### A screen of crystals that contain sulfur by minimum direct gap

Which of 9 crystals that contain sulfur has a minimum direct gap of 2.236 eV, within 0.080 eV? The minimum direct gap is calculated with LDA in GPAW 26.7.0, one candidate at a time. All structures were first relaxed with r2SCAN. Only then were the listed properties calculated, with a different method. The mean atomic mass of each candidate is already known and is listed in the table below.

| candidate | structure | mean atomic mass (u) |
|---|---|---|
| Ge5Te4S | Cm | 91 |
| ZnS | wurtzite | 49 |
| SrAgSBr | P4/nmm | 77 |
| ZnAu2SiS4 | I-42m | 77 |
| Mg2TeS | R-3m | 52 |
| Cu2HgSiS4 | Pmn2_1 | 61 |
| InPS4 | I-4 | 46 |
| BaAg2SnS4 | I222 | 75 |
| Pb2SeS | Pmn2_1 | 131 |

To choose among the candidates, we use what earlier results for crystals that contain sulfur show: a higher mean atomic mass mostly comes with a smaller minimum direct gap.

For BaAg2SnS4, the first candidate, the calculated minimum direct gap is 0.859 eV. The value is too low. A lower mean atomic mass should help, so InPS4 (46 u) is next. Its result is 2.329 eV. Joining the last two results by a straight line, the target falls at a mean atomic mass of roughly 48 u. Among those left, ZnS with 49 u is nearest, and its result is 1.978 eV. After three runs, the search ends without a match. The results so far and the rule that guided the search place the wanted crystal at a mean atomic mass between 46 u and 49 u, yet none of the untried candidates falls in that range. The closest result was that of InPS4, at 2.329 eV.